A screen of films with (10-10) faces for a desired surface energy

Among 12 films with (10-10) faces, the search is for a crystal with a surface energy of 0.667 J/m², within 0.100 J/m², and the candidates are taken one by one and calculated with PBEsol using VASP. The table below gives the mean nearest-neighbour distance of the candidates, taken from earlier calculations.

```json
[
  {"candidate": "TiSiC2(10-10)", "crystal structure": "P6_3mc", "film": "14.0 Å", "mean nearest-neighbour distance (Å)": 1.900},
  {"candidate": "PtRh(10-10)", "crystal structure": "R-3m", "film": "3.9 Å", "mean nearest-neighbour distance (Å)": 2.624},
  {"candidate": "SnPb2Te2Se(10-10)", "crystal structure": "P-3m1", "film": "3.8 Å", "mean nearest-neighbour distance (Å)": 2.905},
  {"candidate": "BaZnO2(10-10)", "crystal structure": "P3_121", "film": "11.9 Å", "mean nearest-neighbour distance (Å)": 2.075},
  {"candidate": "Al2CuIr(10-10)", "crystal structure": "P6_3mc", "film": "7.2 Å", "mean nearest-neighbour distance (Å)": 2.467},
  {"candidate": "MgTe(10-10)", "crystal structure": "wurtzite", "film": "7.9 Å", "mean nearest-neighbour distance (Å)": 2.720},
  {"candidate": "HfReSi(10-10)", "crystal structure": "P-62m", "film": "12.0 Å", "mean nearest-neighbour distance (Å)": 2.549},
  {"candidate": "IrSn(10-10)", "crystal structure": "NiAs type", "film": "10.4 Å", "mean nearest-neighbour distance (Å)": 2.642},
  {"candidate": "InN(10-10)", "crystal structure": "wurtzite", "film": "9.2 Å", "mean nearest-neighbour distance (Å)": 2.094},
  {"candidate": "MoB2(10-10)", "crystal structure": "P6_3/mmc", "film": "10.1 Å", "mean nearest-neighbour distance (Å)": 1.897},
  {"candidate": "CoNi2Si6(10-10)", "crystal structure": "P-3m1", "film": "9.8 Å", "mean nearest-neighbour distance (Å)": 2.278},
  {"candidate": "Al(10-10)", "crystal structure": "hcp", "film": "4.9 Å", "mean nearest-neighbour distance (Å)": 2.733}
]
```

Among films with (10-10) faces, a larger mean nearest-neighbour distance has mostly gone together with a lower surface energy in earlier results, which provides a guide for the search. The first candidate is MgTe(10-10), and its surface energy is calculated to be 0.324 J/m². Since this is too low, a crystal with a smaller mean nearest-neighbour distance is taken next: HfReSi(10-10), with a mean nearest-neighbour distance of 2.549 Å, which gives 3.091 J/m². The result lies above the target, so the next candidate should have a larger mean nearest-neighbour distance. This is IrSn(10-10), whose mean nearest-neighbour distance is 2.642 Å, and it yields 1.381 J/m². After three runs, the search ends without a match. Taken together with the rule that guided the selection, the results so far place the wanted crystal at a mean nearest-neighbour distance between 2.642 Å and 2.720 Å, yet none of the candidates still untried falls within that interval. The closest result obtained was that of MgTe(10-10), at 0.324 J/m².